**Searching crystals that contain copper for a target minimum direct gap**

This search goes through 12 crystals that contain copper looking for a minimum direct gap of 1.0 eV, within 0.1 eV. We run r2SCAN in VASP on one candidate at a time. For the geometry, we relied on structures relaxed earlier with PBE.

Here is the mean atomic mass of each candidate, which we already know:

| candidate | mean atomic mass (u) |
|---|---|
| Li2Al3CuO6 (C2/m) | 21.2 |
| Cu2ICl (R-3m) | 72.4 |
| CuAuO (Cmme) | 92.2 |
| CuAgCl2 (P3m1) | 60.6 |
| BaCu2SnSe4 (Ama2) | 87.4 |
| Cu2Te (antifluorite) | 84.9 |
| NaCuO (I4/mmm) | 34.2 |
| InCuO2 (P6_3/mmc) | 52.6 |
| AlInCu2O4 (P-3m1) | 41.6 |
| AlGaCu2O4 (P-3m1) | 36.0 |
| Zr2CuSbO6 (P4/mmm) | 46.4 |
| GaInCu2O4 (P-3m1) | 47.0 |

For crystals that contain copper, past results suggest that a smaller minimum direct gap usually comes with a higher mean atomic mass. We pick candidates with that in mind.

The search opens with CuAuO. Its minimum direct gap is 0.3 eV. That is too low, so we moved to a crystal with a lower mean atomic mass: Cu2ICl, at 72.4 u. It gives 0.4 eV. Too low. Going to a lower mean atomic mass, we tried CuAgCl2 (60.6 u) and got 0.6 eV. A linear estimate from the last two results points to a mean atomic mass near 37.0 u. The nearest remaining candidate is AlGaCu2O4 (36.0 u), which gives 2.4 eV. A straight line through the last two results puts the target at a mean atomic mass of about 55.1 u. Of the candidates left, InCuO2 comes closest, with 52.6 u, and it gives 1.0 eV. That matches the target of 1.0 eV, so this crystal is our answer and the search is done.